This workflow looks for the strain along [0001] under uniaxial stress that brings the volume per atom of Si3N4 (P6_3/m) to 10.58 Å³, allowing a deviation of 0.01 Å³, and answers the question with non-SCC DFTB calculations in DFTB+. Runs are possible only at the following settings: 0, +0.75, +1.5 and +2.25 %.

Starting at +1.5 %, the workflow obtains 10.54 Å³.

The value obtained so far is too low. Because stretching a crystal usually gives it more volume, the search moves to +2.25 %, which gives 10.58 Å³. This meets the target within the allowed tolerance, and the search ends with two runs in total.